Which of the point defects in crystals that contain tin reaches the wanted maximum gap near the Fermi level?

Among 9 point defects in crystals that contain tin, we look for a maximum gap near the Fermi level of 1.29 eV, within 0.06 eV. One candidate at a time, PBE calculations in GPAW give the maximum gap near the Fermi level. We start from the distance to the site's neighbours of each candidate, which earlier calculations provide. These values appear in the table below.

```
candidate  crystal structure                      defect  mean distance to neighbours (Å)
ZrSnS4                     –             16.7% Ga, sheet                             2.61
HfSnS4                   I-4  Mo-doped, cell of 30 atoms                             2.29
Ba2TiSnO6              Fm-3m  Hf-doped, cell of 40 atoms                             2.11
Si5SnC6                   Cm   B-doped, cell of 24 atoms                             2.00
Sn2SeS3                 Ima2  Bi-doped, cell of 24 atoms                             3.09
SiGeSnN4                  Cm  Sb-doped, cell of 28 atoms                             2.11
Cd4SiSnO8              F-43m                    12.5% In                             2.26
GeSnO4                I4_1md                    16.7% Sb                             2.03
ScSnSe2I               I-4m2  In-doped, cell of 25 atoms                             3.07
```

We choose candidates using a trend from earlier results for point defects in crystals that contain tin: where the distance to the site's neighbours is larger, the maximum gap near the Fermi level is mostly smaller.

We start with Hf-doped Ba2TiSnO6, which gives 2.66 eV.

Too high, so we pick ZrSnS4 with 16.7% Ga, with a larger distance to the site's neighbours of 2.61 Å, and get 0.45 eV.

From the last two points, a straight line gave about 2.42 Å for the distance to the site's neighbours at the target. Mo-doped HfSnS4, with 2.29 Å, was nearest among those left and gave 1.28 eV.

This crystal matches the target of 1.29 eV, and the search ends.